We seek, among 12 crystals of two elements, one with a maximum zone-centre phonon frequency without LO shift of 636 cm⁻¹ (tolerance 20 cm⁻¹). Candidates are calculated one by one with LDA in Quantum ESPRESSO. From earlier calculations, the mean nearest-neighbour distances of the candidates are as follows.

| candidate | mean nearest-neighbour distance (Å) |
|---|---|
| WSe2 (P6_3/mmc) | 2.512 |
| AlP (wurtzite) | 2.350 |
| HgF2 (fluorite) | 2.365 |
| SiGe (zinc blende) | 2.380 |
| MoN (WC type) | 2.154 |
| Li3N (P6_3/mmc) | 2.007 |
| TaPt (P4/mmm) | 2.769 |
| Ga2S3 (Imm2) | 2.233 |
| ZrAl3 (Cu3Au type) | 2.855 |
| ZrN (zinc blende) | 2.119 |
| BAs (P-6m2) | 1.935 |
| K3Sb (Fm-3m) | 3.544 |

For crystals of two elements, earlier results show the maximum zone-centre phonon frequency without LO shift is mostly lower where the mean nearest-neighbour distance is larger. That points the way. The first candidate is TaPt. Its maximum zone-centre phonon frequency without LO shift comes out at 167 cm⁻¹. Since the value falls short of the target, we choose a smaller mean nearest-neighbour distance: BAs (1.935 Å), which gives 853 cm⁻¹. Linearly, the target corresponds to a mean nearest-neighbour distance of about 2.199 Å. Among the remaining crystals, Ga2S3, with 2.233 Å, is nearest. It gives 397 cm⁻¹. A straight line through the last two results puts the target at a mean nearest-neighbour distance of about 2.077 Å. Of those left, ZrN is nearest (2.119 Å) and gives 502 cm⁻¹. From the last two results, a straight line places the target at about 1.974 Å in mean nearest-neighbour distance. We take Li3N (2.007 Å) and obtain 641 cm⁻¹. This crystal therefore meets the requirement, which ends the search.